### Search over pressure for a wanted density of WSi2 (I4/mmm)

The question addressed is which pressure gives WSi2 (I4/mmm) a density of 9.74 g/cm³ to within 0.01 g/cm³. The answer comes from a series of rVV10 calculations in VASP. Runs are possible only at the following settings: 0, 2, 4 and 6 GPa.

The initial run is made at 0 GPa and returns 9.57 g/cm³.

The latest result is too low. The next setting is taken from the side indicated by the fact that pressure raises the density, so the search proceeds to 4 GPa, where the value is 9.74 g/cm³.

This result lies within the tolerance around the target of 9.74 g/cm³, so the search stops here after two runs.